## Finding the pressure at which Al3B4N7 (Cm) reaches a chosen effective hole mass

Using SIESTA with LDA, several runs were made to find the pressure at which Al3B4N7 (Cm) has an effective hole mass of 1.11 mₑ, allowing a difference of 0.01 mₑ. Before these calculations, the crystal structures were relaxed with r2SCAN+rVV10, which is another method. It should be kept in mind that runs are possible only at 0, 2, 4, 6 and 8 GPa.

The first run, at 0 GPa, gives 1.29 mₑ. Since the first result was too high and it came from the setting at the very end of the range, the search had to move in the only direction left. This led to 2 GPa, which gave 1.19 mₑ. Drawing a straight line through the last two results puts the target at about 3.6 GPa. The closest available setting is 4 GPa, and there the value is 1.14 mₑ. Following a straight line through the last two points, the target should be reached at about 5.2 GPa. At 6 GPa, the closest setting available, the result is 1.10 mₑ. The result is within the tolerance, so the search is complete after four runs.